### Finding the pressure at which SiO2 (Pa-3) reaches a target maximum zone-centre phonon frequency without LO shift

The question: at which pressure does the maximum zone-centre phonon frequency without LO shift of SiO2 (Pa-3) reach 847.36 cm⁻¹, within 0.80 cm⁻¹? We answer it with HSE06 calculations in the unnamed code. Only 0, 1.5, 3 and 6 GPa can be used as settings.

At 0 GPa, the first run gives 843.44 cm⁻¹.
As the first run was made at an end of the range and fell short, there is just one direction left to explore. Trying 3 GPa gives 851.22 cm⁻¹.
A straight line through the last two runs reaches the target at about 1.5 GPa. The nearest available setting is 1.5 GPa. It gives 847.34 cm⁻¹.
The tolerance is met, and no further run is needed.